**CaHf2PbO6 (Amm2): finding the pressure that gives a chosen lattice parameter a**

We seek the pressure at which the lattice parameter a of CaHf2PbO6 (Amm2) comes to 4.112 Å, within 0.002 Å. Each run is a calculation with MACE-MPA-0 in MACE. Calculations can be run only at the settings 0, 2.5, 5 and 10 GPa.

Starting at 0 GPa, we obtain 4.127 Å. The current value is too high. Since pressure usually shortens the lattice parameters, the setting should move accordingly. The next run uses 5 GPa. Its value is 4.112 Å. The tolerance is satisfied. The search therefore ends.